# Strain along [001] under uniaxial stress as a means to set the mean nearest-neighbour distance of Li2Se (antifluorite)

We determine, with PET-OMAD-S in UPET, the strain along [001] under uniaxial stress at which Li2Se (antifluorite) attains a mean nearest-neighbour distance of 2.572 Å to within 0.001 Å. The accessible settings are restricted to -1.6, -0.8, 0, +0.8 and +1.6 %.

Starting at +1.6 % gives 2.583 Å. Because stretching a crystal usually moves its atoms apart, a value that is too high points to +0.8 %. It gives 2.579 Å.

Linear estimation puts the target at about -0.60 %. The nearest setting available is -0.8 %, giving 2.572 Å. This meets the target of 2.572 Å within tolerance, ending the search after three runs.